We search among 11 rubidium-doped crystals for one with a maximum gap near the Fermi level of 2.55 eV. A difference of 0.10 eV is allowed. Each candidate is calculated in turn with PBEsol in the unnamed plane-wave code. We already have the change in volume per atom for all candidates from earlier calculations. They are listed below.

| candidate | crystal structure | defect | change in volume (%) |
|---|---|---|---|
| KNaMg2F6 | P4/mmm | Rb-doped, cell of 40 atoms | 0.671 |
| KNbO3 | P4mm | Rb-doped, cell of 40 atoms | 0.533 |
| BaO | NiAs type | Rb-doped, cell of 36 atoms | 0.290 |
| K3TaO8 | I-42m | Rb-doped, cell of 24 atoms | 1.685 |
| Ba2MgAs2 | Cmc2_1 | Rb-doped, cell of 30 atoms | 0.276 |
| Sr3V2O8 | R-3m | Rb-doped, cell of 52 atoms | 1.198 |
| BaAgSeF | P4/nmm | Rb-doped, cell of 32 atoms | 1.184 |
| K2Na3Br5 | I4/mmm | Rb-doped, cell of 50 atoms | 0.784 |
| BaY2O4 | spinel | Rb-doped, cell of 56 atoms | 0.316 |
| BaWO4 | I4_1/a | Rb-doped, cell of 24 atoms | 1.704 |
| BaTiO3 | Amm2 | Rb-doped, cell of 40 atoms | 0.196 |

The change in volume per atom helps us here. In earlier results for rubidium-doped crystals, crystals with a larger change in volume per atom mostly also had a larger maximum gap near the Fermi level.

The first candidate is Rb-doped KNaMg2F6. Its maximum gap near the Fermi level comes out as 6.50 eV.

This lies above the target. So we move to a smaller change in volume per atom. Rb-doped Ba2MgAs2 has 0.276 % and gives 0.92 eV.

A linear estimate through the two most recent results gives a change in volume per atom of about 0.391 %. Of the candidates still available, Rb-doped BaY2O4 lies nearest at 0.316 %, and its result is 3.38 eV.

The result is too high. A crystal with a smaller change in volume per atom should help. We choose Rb-doped BaO, at 0.290 %, and get 2.59 eV.

The result is close enough to 2.55 eV, and the search stops here.